Calculations with CHGNet 0.3.0+D3(BJ) in the chgnet package are used to find the biaxial strain in the (0001) plane for which ZrSe2 (CdI2 type) attains a volume per atom of 25.12 Å³, to within 0.04 Å³. The settings considered here are restricted to -1.5, -0.75, 0, +0.75 and +1.5 %.

The search is begun at −1.5 %, where 24.70 Å³ is found. It is known that stretching a crystal usually gives it more volume. With the current value too low, the calculation was therefore repeated at −0.75 %, which yielded 24.92 Å³. From a straight line through the two most recent results, the target is expected at about −0.07 %. The run is made at 0 %, the nearest available setting, and gives 25.13 Å³. This lies within the tolerance, and the search was concluded after three runs.